Which of 11 crystals that contain strontium has an electronic permittivity of 4.39, within 0.04? We calculated the electronic permittivity with r2SCAN+D3(BJ)-ATM in the unnamed code, one candidate at a time. Earlier calculations provide the band gap for all candidates. The table lists them.

\begin{tabular}{lrr}
\hline
candidate & structure & band gap (eV) \\
\hline
SrF2 & fluorite & 7.642 \\
Sr2NbGaO6 & Fm-3m & 3.828 \\
SrZrO3 & I4/mcm & 4.257 \\
SrTiO3 & R-3 & 4.144 \\
SrCaTi2O6 & I-42m & 2.608 \\
Sr2HfGeO6 & Fm-3m & 5.393 \\
Sr2NbAlO6 & Fm-3m & 3.508 \\
SrO & rock salt & 3.796 \\
Sr2TiO4 & I4/mmm & 2.437 \\
Sr2NbInO6 & Fm-3m & 4.189 \\
Sr2SnO4 & Cmce & 3.738 \\
\hline
\end{tabular}

The choice of candidates followed a trend from earlier results for crystals that contain strontium. In these, the electronic permittivity mostly falls as the band gap rises.

For SrTiO3, the first candidate, the electronic permittivity is 4.30. The value is too low. The next candidate, Sr2NbGaO6, has a smaller band gap of 3.828 eV and gives 4.37. This crystal meets the target of 4.39, and the search ends.